Maximum zone-centre phonon frequency without LO shift of crystals of four elements: search for a target value

Calculations with SevenNet-0 in SevenNet determine the maximum zone-centre phonon frequency without LO shift of 13 crystals of four elements, one at a time, until one comes to 828.4 cm⁻¹, within 20.0 cm⁻¹.

The mean atomic mass is already known for each candidate:

| candidate | structure | mean atomic mass (u) |
|---|---|---|
| AlGaIn2O6 | P-6m2 | 42 |
| Cu5HgSbO6 | P-31c | 57 |
| VNiSi2Ge2 | F222 | 52 |
| Sr2SnPbO6 | Pmm2 | 60 |
| SiGe2SnO8 | P2/m | 35 |
| Mn2Cu2SbAs | P2_1/m | 72 |
| Mg2GaIn3O8 | R-3m | 42 |
| MnFe2Ni3B6 | Amm2 | 34 |
| TiSiPb2O6 | P4/mmm | 59 |
| ZrSi2GeO8 | C2/m | 29 |
| HfTiNb2Si8 | P2 | 53 |
| CaHf2PbO6 | Amm2 | 70 |
| BaMgFeH6 | F-43m | 25 |

Among crystals of four elements, a higher mean atomic mass has mostly gone with a lower maximum zone-centre phonon frequency without LO shift in earlier results. The search uses this to pick the next candidate.

Cu5HgSbO6 comes first and gives a maximum zone-centre phonon frequency without LO shift of 536.8 cm⁻¹. Too low, so the search moves to a lower mean atomic mass. AlGaIn2O6, with 42 u, gives 669.3 cm⁻¹. The target lies above this value, so SiGe2SnO8, at a lower mean atomic mass of 35 u, is calculated next: 829.8 cm⁻¹. This is the crystal sought. The search took three runs.